# Screening crystals of four elements for a target effective electron mass

Here we search among crystals. There are 8 crystals of four elements to choose from. We want an effective electron mass of 0.463 mₑ (within 0.020 mₑ). Each calculation uses GPAW with r2SCAN and covers one candidate. A note on structures. These were relaxed with PBEsol before the calculations here.

Before we start, here is the band gap of each candidate, taken from earlier calculations.

| candidate | structure | band gap (eV) |
|---|---|---|
| Ca2GaAgTe4 | I-42m | 1.6 |
| LaMg2Te3F | P-6m2 | 1.9 |
| Al3InSb3As | R3m | 0.9 |
| KLaHf2O6 | Amm2 | 4.1 |
| Cd3PbSeS3 | P3m1 | 1.5 |
| CuTeCN | R3m | 1.5 |
| CsTiTlCl6 | P3m1 | 2.4 |
| Al2GaInSb4 | Pm | 0.6 |

Among crystals of four elements, a larger band gap mostly goes with a larger effective electron mass. This guides our choice. The first candidate is Al2GaInSb4. Its effective electron mass comes out at 0.074 mₑ. Since the value is too low, a crystal with a larger band gap is chosen next. This is Al3InSb3As, with 0.9 eV, and it gives 0.160 mₑ. Draw a straight line through the last two results. It puts the target at a band gap of about 2.0 eV. Of the candidates left, LaMg2Te3F comes nearest, at 1.9 eV. It gives 0.452 mₑ. The search ends here. LaMg2Te3F comes out at 0.452 mₑ, which meets the target of 0.463 mₑ.